The aim is to find which of 9 crystals of the Cu3Au type that contain lead has a lattice parameter a of 4.94 Å, within 0.02 Å. The lattice parameter a is calculated for one candidate at a time, with r2SCAN in GPAW.

The following table lists the mean atomic mass, which is known for every candidate.

\begin{tabular}{lr}
\hline
candidate & mean atomic mass (u) \\
\hline
Mn3Pb & 93.0 \\
BaPb3 & 189.7 \\
LaPb3 & 190.1 \\
YPb3 & 177.6 \\
CdPb3 & 183.5 \\
SrPb3 & 177.3 \\
CaPb3 & 165.4 \\
NaPb3 & 161.1 \\
Cd3Pb & 136.1 \\
\hline
\end{tabular}

The choice of candidates rests on earlier results for crystals of the Cu3Au type that contain lead. In these, the lattice parameter a is mostly larger where the mean atomic mass is higher.

The search starts with YPb3, which gives 4.85 Å. Being below the target, this calls for a candidate with a higher mean atomic mass. LaPb3, at 190.1 u, gives 4.94 Å. This value is within the tolerance. The search thus ends after two runs with this crystal.